### Searching crystals that contain cadmium for a target volume per atom

Here 12 crystals that contain cadmium are checked one at a time for a volume per atom of 18.99 Å³, to within 0.70 Å³, using PBE in VASP 6.6.1. The mean atomic mass of every candidate is already known and listed below.

```
candidate,mean atomic mass (u)
Be3CdS4 (I-42m),33.46
CdS (P6/mmm),72.23
CdPb3Te2 (P-4m2),164.87
ZnCdTeS4 (P3m1),61.95
Cd3Te2 (P4/mbm),118.49
Cd4Se3 (P-3m1),98.08
Mg3CdS4 (Pm-3m),39.20
ZnCd3Se2S2 (Pmn2_1),78.08
CdPb3Te2 (P-6m2),164.87
CdGe2 (cubic Laves),85.89
InCd4O (P4/mmm),96.74
CdBiO4 (F-43m),64.23
```

For crystals that contain cadmium, the mean atomic mass and the volume per atom have mostly risen together in earlier results. So we pick candidates with that in mind.

The first candidate is ZnCd3Se2S2. Its volume per atom comes out at 26.31 Å³. The result is too high. We move to Mg3CdS4, whose mean atomic mass is lower at 39.20 u, and get 18.75 Å³. Found it after two runs. The search ends.